Looking through crystals of space group R3 for a set value of transverse speed of sound

Using SevenNet-l3i5 in SevenNet 0.13.0, we go through 12 crystals of space group R3 one at a time, looking for a transverse speed of sound of 3.75 km/s within 0.07 km/s. Each candidate's mean atomic mass is known in advance, and the table lists it.

<table>
<tr><th>candidate</th><th>mean atomic mass (u)</th></tr>
<tr><td>TiZn2GeO6</td><td>34.7</td></tr>
<tr><td>Ba3MgZn2B3O9F3</td><td>38.1</td></tr>
<tr><td>CaZnSn2O6</td><td>43.9</td></tr>
<tr><td>Sc2GaInS6</td><td>46.7</td></tr>
<tr><td>HfTiInCuO6</td><td>50.1</td></tr>
<tr><td>Ti3AlO6</td><td>26.7</td></tr>
<tr><td>Mg2GeSnSe6</td><td>71.4</td></tr>
<tr><td>CaSc2ZrO6</td><td>31.7</td></tr>
<tr><td>TiAl3O6</td><td>22.5</td></tr>
<tr><td>CaSc2TiO6</td><td>27.4</td></tr>
<tr><td>Hf3Si3N8</td><td>52.3</td></tr>
<tr><td>CaSc2HfO6</td><td>40.4</td></tr>
</table>

For crystals of space group R3, earlier results suggest a simple rule: a higher mean atomic mass mostly means a lower transverse speed of sound. We follow it here. The first candidate is CaZnSn2O6, and its transverse speed of sound comes out as 2.77 km/s. The value is too low. Going to a lower mean atomic mass, the next candidate is CaSc2ZrO6 at 31.7 u, giving 4.02 km/s. The last two results, joined by a straight line, suggest a mean atomic mass of about 34.3 u. Nearest among the rest is TiZn2GeO6 with 34.7 u, and it comes out at 3.72 km/s. That matches 3.75 km/s within the tolerance, so this crystal is our answer.